Search among 11 silicon-doped crystals for a substitution energy of 0.632 eV, within 0.080 eV. Method: PBEsol in VASP, one candidate per run. For each candidate, the change in volume per atom is already available from earlier calculations. Values are listed below.

| candidate | crystal structure | defect | change in volume (%) |
|---|---|---|---|
| B3AsP2 | Pmm2 | Si-doped, cell of 24 atoms | 3.90 |
| GaAlP2 | P3m1 | Si-doped, cell of 36 atoms | 0.60 |
| Al4As3P | R3m | Si-doped, +3% biaxial strain in the (0001) plane, cell of 32 atoms | -0.88 |
| Al5Ga3P8 | P3m1 | Si-doped, cell of 32 atoms | 0.62 |
| LaAl3Au | I4mm | Si-doped, cell of 25 atoms | -0.81 |
| CdGeO3 | R-3c | Si-doped, cell of 40 atoms | -1.40 |
| GeSb2Te4 | R-3m | Si-doped, cell of 28 atoms | -1.49 |
| TiMoCN | P3m1 | Si-doped, cell of 32 atoms | 3.40 |
| TiAlCu6 | Pmm2 | Si-doped, cell of 32 atoms | -0.42 |
| Sb | R-3m | Si-doped, cell of 32 atoms | -1.34 |
| Zr2CS | P6_3/mmc | Si-doped, cell of 32 atoms | 2.97 |

Earlier results for silicon-doped crystals show that those with a larger change in volume per atom mostly have a higher substitution energy. This guides the choice of candidates.

1. The first candidate is Si-doped Al5Ga3P8, with a substitution energy of 2.093 eV.
2. Above target. Si-doped CdGeO3, whose change in volume per atom is smaller at -1.40 %, gives -2.587 eV.
3. By a linear estimate from the last two results, the target lies at about -0.01 % in change in volume per atom. Next is Si-doped TiAlCu6 (-0.42 %): 0.626 eV.

With a target of 0.632 eV, this crystal meets the criterion, and no further crystals are needed.